The question is which of 13 nitrogen interstitials reaches a defect formation energy of -1.70 eV, within 0.30 eV. Each candidate is calculated in turn, with PBEsol in Quantum ESPRESSO. For each candidate, earlier calculations provide the maximum shift of a host atom. These values are listed below.

\begin{tabular}{lrrr}
\hline
candidate & crystal structure & defect & max. shift of a host atom (Å) \\
\hline
YSc2Al3N6 & C2 & N interstitial, cell of 37 atoms & 0.7 \\
Zr3Hg & Pm-3n & N interstitial, cell of 33 atoms & 0.1 \\
Al5Ni2 & P6\_3/mmc & N interstitial, cell of 29 atoms & 0.1 \\
InN & rock salt & N interstitial, cell of 33 atoms & 0.6 \\
WMo3N4 & P-6m2 & N interstitial, cell of 33 atoms & 0.5 \\
NbN & WC type & N interstitial, cell of 37 atoms & 0.7 \\
HfTiN2 & P4/mmm & N interstitial, cell of 33 atoms & 0.7 \\
Ni & fcc & N interstitial, cell of 28 atoms & 0.1 \\
Au & fcc & N interstitial, cell of 28 atoms & 0.1 \\
VMoN2 & P-6m2 & N interstitial, cell of 33 atoms & 0.6 \\
Hf & hcp & N interstitial, cell of 37 atoms & 0.0 \\
Ti3Al & P6\_3/mmc & N interstitial, cell of 25 atoms & 0.1 \\
InGaZnO4 & R3m & N interstitial, cell of 29 atoms & 0.7 \\
\hline
\end{tabular}

Among nitrogen interstitials, a larger maximum shift of a host atom mostly goes with a higher defect formation energy, according to earlier results. We use this to choose the next candidate.

Run 1 is for the N interstitial in VMoN2. It gives 3.07 eV. The last result is too high, so the search moves to a smaller maximum shift of a host atom. The N interstitial in Zr3Hg (0.1 Å) gives -1.83 eV. This is the crystal we were looking for. No further candidate is needed.